The aim is to find which of 11 crystals of space group Cm has a maximum zone-centre phonon frequency without LO shift of 300.87 cm⁻¹, within 20.00 cm⁻¹. The maximum zone-centre phonon frequency without LO shift is calculated with SevenNet-l3i5 in SevenNet, one candidate at a time. The following table gives the known mean atomic mass of every candidate.

| candidate | mean atomic mass (u) |
|---|---|
| Y4AlGaN6 | 44.70 |
| Ge5Te3SeS | 85.70 |
| Zn4CdGeO6 | 45.21 |
| Ge13Sn | 75.92 |
| Al2GaSb2As | 73.69 |
| Al7SbAs2P4 | 41.74 |
| Sc2Ge2Te4S | 86.40 |
| ZnHgS2 | 82.52 |
| AlGaInAs3 | 72.72 |
| Sc2SiSnO7 | 31.70 |
| CoCu | 61.24 |

For crystals of space group Cm, earlier results show a general trend: where the mean atomic mass is higher, the maximum zone-centre phonon frequency without LO shift is mostly lower. This trend guides the choice.

1. The first candidate is Sc2Ge2Te4S, whose maximum zone-centre phonon frequency without LO shift comes out as 255.84 cm⁻¹.
2. The result lies below the target, so the search turns to Ge5Te3SeS, whose mean atomic mass of 85.70 u is lower. Its calculated value is 231.69 cm⁻¹.
3. Contrary to the rule of thumb, Ge5Te3SeS gives a value further from the target. This shows that the mean atomic mass does not decide the outcome alone, and the search goes on. Since the result is below the target, a crystal with a lower mean atomic mass is chosen next. This is ZnHgS2, whose mean atomic mass is 82.52 u, and its result is 291.43 cm⁻¹.

Since this result is within the tolerance of the target value, the search among the candidates is complete.